Among 12 crystals of four elements, I looked for one with an elastic constant C11 of 107 GPa (within 10 GPa), calculating candidates one by one with PET-OMAD-S in UPET.

For each candidate, the mean nearest-neighbour distance from earlier calculations is as follows.

\begin{tabular}{lr}
\hline
candidate & mean nearest-neighbour distance (Å) \\
\hline
Ga2In4Sb5N (P3m1) & 2.5641 \\
TiTaWC3 (I4mm) & 2.1234 \\
Cs2AuPBr6 (P4/mmm) & 2.8086 \\
Ca6BiPCl6 (P4/mmm) & 2.8253 \\
NaLiZn3Te4 (P-43m) & 2.6825 \\
LuScPt2Bi2 (R3m) & 2.7933 \\
K2TaPO6 (Fm-3m) & 1.9503 \\
Mg3Cd3Se2S4 (P3m1) & 2.4961 \\
ZnInPS (R3m) & 2.3932 \\
MgIn2GeN4 (I-4) & 1.9749 \\
Cs2SrSnCl6 (P4/mmm) & 2.9965 \\
Sr6TeCN2 (P4/mmm) & 2.6954 \\
\hline
\end{tabular}

For crystals of four elements, previous results indicate that the mean nearest-neighbour distance and the elastic constant C11 tend to move in opposite directions: where the mean nearest-neighbour distance is larger, the elastic constant C11 is mostly lower. This informs the order of candidates.

The first candidate is NaLiZn3Te4, with a calculated elastic constant C11 of 49 GPa.

Since the result is below the target, I chose a crystal with a smaller mean nearest-neighbour distance, namely Ga2In4Sb5N (2.5641 Å), which gave 58 GPa.

Too low, so Mg3Cd3Se2S4 was next, as its mean nearest-neighbour distance of 2.4961 Å is smaller. The result was 77 GPa.

A linear estimate from the last two results points to a mean nearest-neighbour distance near 2.3887 Å. The closest remaining candidate is ZnInPS, at 2.3932 Å, which gives 113 GPa.

That matches the target of 107 GPa, so this crystal is the one looked for.